**Finding the strain along [010] under uniaxial stress that gives Ba3Ti2SnO9 (Pmm2) its wanted effective electron mass**

Calculations with PBEsol in VASP tell us at which strain along [010] under uniaxial stress the effective electron mass of Ba3Ti2SnO9 (Pmm2) equals 1.424 mₑ within 0.040 mₑ. The available runs use 0, +1.5, +3 and +4.5 %, and nothing lies in between.

Starting at +3 %, we find 0.791 mₑ. Too low, and with only one run we cannot yet choose a direction. At 0 %, the second run yields 1.422 mₑ. With this value inside the tolerance, no further run is needed.